## Tuning the in-plane stress of TiPtGe (half-Heusler) through the biaxial strain in the (111) plane

Our question concerns TiPtGe (half-Heusler): what biaxial strain in the (111) plane brings its in-plane stress to 1.663 GPa, give or take 0.300 GPa? To find out, we run PET-MAD-S 1.6 calculations in UPET. The calculations in this exercise can only be run at the following settings: -1, -0.5, +0.5 and +1 %.

The first calculation, at −0.5 %, yields −1.367 GPa. Since the value is too low and more stretching needs more tensile stress, there is no need to test settings on the other side. The next run, at +1 %, produces 2.864 GPa. A linear estimate from the last two runs puts the target at roughly +0.57 %. The nearest setting available is +0.5 %, which gives 1.488 GPa. This result is within the tolerance, which completes the search.